Finding the biaxial strain in the (0001) plane at which MgMoN2 (P6_3/mmc) reaches a target density

Calculations with PBEsol in VASP are used to find the biaxial strain in the (0001) plane at which the density of MgMoN2 (P6_3/mmc) equals 6.220 g/cm³ to within 0.020 g/cm³. Only the settings -2, -1, 0, +1 and +2 % were available for the runs.

With 0 % as the first setting, the result is 6.440 g/cm³. It is known that stretching a crystal usually lowers its density. With the present value too high, the next run therefore uses +2 %, which yields 6.231 g/cm³. The tolerance is satisfied at this point, which concludes the search.